**Locating a crystal with a given maximum zone-centre phonon frequency without LO shift among crystals of space group Cm**

In this exercise, the maximum zone-centre phonon frequency without LO shift of 15 crystals of space group Cm is calculated one candidate at a time, using PET-MAD-S 1.6 in UPET, until one comes within 40.0 cm⁻¹ of 626.3 cm⁻¹. The following table gives the known mean atomic mass for each candidate.

```
candidate    mean atomic mass (u)
InB5N6                       21.1
Ga4B2As3N3                   47.3
Al3Ga2InSb6                  88.8
Al6As5P                      47.3
Ga4Se2SI                     74.5
Cd3TeSeS                     96.0
Ga5BP6                       45.4
In6Sb5As                    114.4
Cs2Rb2Se3S3                  77.0
Ga7AsP6                      53.5
SiSnC                        52.9
Sn2Pb3Te4Se                 144.8
Ta3VSe10                     98.8
BaSrMg2                      68.4
Ti3Ta2CN4                    57.4
```

Earlier results for crystals of space group Cm show that those with a higher mean atomic mass mostly have a lower maximum zone-centre phonon frequency without LO shift, and we use this to guide the choice.

Our first candidate, Cs2Rb2Se3S3, gives 447.2 cm⁻¹. Since the value is too low, we try Ti3Ta2CN4, whose mean atomic mass is lower at 57.4 u. The result is 652.8 cm⁻¹. As this falls within the tolerance, the search ends with this crystal, after two runs in total.